# Which of the sheets that contain aluminium comes closest to the target band gap

Our aim was to identify, among 8 sheets that contain aluminium, a crystal with a band gap of 2.30 eV to within 0.10 eV. Each candidate's band gap was calculated in turn with PBEsol in Quantum ESPRESSO 7.5. The mean nearest-neighbour distance of each candidate is known from earlier calculations and is listed in the table below.

\begin{tabular}{lr}
\hline
candidate & mean nearest-neighbour distance (Å) \\
\hline
AlB3N4 & 1.497 \\
NbAlAs2Cl2 & 2.418 \\
AlN & 1.799 \\
NbAlAs2Br2 & 2.523 \\
NbAlAs2I2 & 2.595 \\
AlGaO3 & 1.823 \\
Al4TeSeSO & 2.195 \\
Al4TeSeO2 & 2.018 \\
\hline
\end{tabular}

For sheets that contain aluminium, previous results indicate that the band gap tends to be smaller where the mean nearest-neighbour distance is larger, and the choice of the next candidate followed this trend.

Our starting point was Al4TeSeO2, for which the calculation gave 0.00 eV.

Since the value lay below the target, the next candidate was AlB3N4, which has a smaller mean nearest-neighbour distance of 1.497 Å, and its calculation returned 4.16 eV.

Following a straight line through the previous two results, we looked for a mean nearest-neighbour distance near 1.730 Å. The best match left was AlN, with 1.799 Å, and it gave 2.97 eV.

With the value above the target, we moved to AlGaO3, whose mean nearest-neighbour distance of 1.823 Å is larger, and found 1.56 eV.

No crystal matching the target of 2.30 eV was found. According to the rule that steered the search and the values computed so far, the wanted crystal would have a mean nearest-neighbour distance somewhere between 1.799 Å and 1.823 Å, and the untried candidates all lie outside this window. The result closest to it was AlN's, at 2.97 eV, after four runs in all.